Using UPET 0.3.1 with PET-OMat-S+D3(BJ), we calculate the change in volume per atom of 14 point defects in crystals that contain molybdenum, one at a time, until one reaches 1.139 % within 0.080 %. For each candidate, the distance to the site's neighbours is already known from earlier calculations:

| candidate | crystal structure | defect | mean distance to neighbours (Å) |
|---|---|---|---|
| WMoO4 | P-6m2 | Nb-doped, cell of 24 atoms | 2.0955 |
| WMoTe2S2 | P-6m2 | Nb-doped, cell of 24 atoms | 2.4868 |
| Mo4Se5S3 | Pm | 10% As | 2.5642 |
| Mo2TeSe2S | P-3m1 | Sb-doped, cell of 36 atoms | 2.7378 |
| Mo2SeS3 | P3m1 | N-doped, cell of 24 atoms | 2.0202 |
| MoTe4Br | P-1 | Bi-doped, cell of 24 atoms | 2.9604 |
| WMoSeS3 | P3m1 | I-doped, cell of 24 atoms | 2.7335 |
| WMoTeSe3 | P3m1 | V-doped, cell of 24 atoms | 2.4931 |
| Mo4Te3S5 | Cm | 12.5% Sc | 2.5986 |
| W2Mo3Se7S3 | Cm | As-doped, cell of 30 atoms | 2.5632 |
| Mo4SeS7 | P3m1 | 3.57% N | 2.0179 |
| WMoS4 | P-6m2 | Sb-doped, +2% biaxial strain in the (0001) plane, cell of 24 atoms | 2.5305 |
| W2Mo2Se3S5 | P3m1 | 11.1% I | 2.7420 |
| WMoTe2Se2 | P3m1 | Bi-doped, cell of 24 atoms | 2.8646 |

Among point defects in crystals that contain molybdenum, a larger distance to the site's neighbours has mostly gone with a larger change in volume per atom in earlier results. We use this to pick candidates.

We start with Mo4SeS7 with 3.57% N, which gives -0.603 %. Since the value falls short, we try Mo4Se5S3 with 10% As, whose distance to the site's neighbours is larger at 2.5642 Å. It gives -0.722 %. For Mo4Se5S3 with 10% As, the value went the wrong way despite its distance to the site's neighbours, which shows that other factors matter too. The search goes on. Since the value falls short, we try Bi-doped MoTe4Br, whose distance to the site's neighbours is larger at 2.9604 Å. It gives 1.101 %. This crystal fits the search, and no further candidates need to be checked.